# Tuning the lattice parameter a of FeCo7 (P4/mmm) by share of Co replaced by Au

Here the share of Co replaced by Au is varied until the calculated lattice parameter a of FeCo7 (P4/mmm) lies within 0.0080 Å of 3.5732 Å. All runs use PET-OMat-S in UPET. Runs are possible only at the following settings: 0, 3.57, 7.14 and 14.29 %.

The initial run is made at 7.14 % and returns 3.5875 Å. This is too high, and a single run does not show which way the setting should move, so a second run follows at 0 %. It gives 3.5224 Å.

Since the results at 0 % and 7.14 % bracket the target, the workflow continues at 3.57 %, which lies between them, and obtains 3.5469 Å. Because the results for the neighbouring settings 3.57 % and 7.14 % bracket the target of 3.5732 Å without either lying within the tolerance, no setting is selected. The nearer one is 7.14 %, which gives 3.5875 Å. A straight line through both results meets the target at approximately 5.9 %.